### Share of Sr replaced by La as a handle on the density of SrSi2 (I4_1/amd)

So, for SrSi2 (I4_1/amd), we're looking for the share of Sr replaced by La where the density comes out at 4.64 g/cm³, within 0.08 g/cm³. Each run is a MACE-MPA-0 calculation in MACE. Here the choice is fixed in advance: a run is possible at 0, 25, 50, 75 and 100 % and at no other setting.

We start at 50 % and get 4.26 g/cm³. This falls short of the target. One result alone doesn't tell us which way to go, so a second run at 25 % follows and gives 3.88 g/cm³.

A linear estimate from the last two runs points to about 75 %. Taking the nearest available setting, 75 %, we get 4.64 g/cm³. Close enough to 4.64 g/cm³, and the search ends after three runs.

Here are all the runs from above, listed in the order they were done.

| share replaced (%) | density (g/cm³) |
|---|---|
| 50 | 4.26 |
| 25 | 3.88 |
| 75 | 4.64 |